# Finding the strain along [001] under uniaxial stress at which NbC (rock salt) reaches a target volume per atom

The aim of this numerical experiment is to find the strain along [001] under uniaxial stress at which the volume per atom of NbC (rock salt) reaches 10.98 Å³, within 0.01 Å³, using LDA calculations in VASP 6.6.1. The setup permits computations at -0.75, 0, +0.75 and +1.5 %, and no further settings are included in the series.

The search opens with a run at -0.75 %, which gives 10.81 Å³. As the current result is too low and stretching a crystal usually gives it more volume, the search continues on the side this indicates, with 0 %. That run gives 10.86 Å³. A straight line through the last two runs reaches the target at about +1.80 %. The nearest available setting is +1.5 %, and there the calculation gives 10.98 Å³. The result therefore agrees with the target of 10.98 Å³ within the tolerance, and no further runs are needed.

The runs described above are listed in the table below in the order in which they were carried out.

```
strain (%)  volume per atom (Å³)
-0.75                      10.81
0                          10.86
1.5                        10.98
```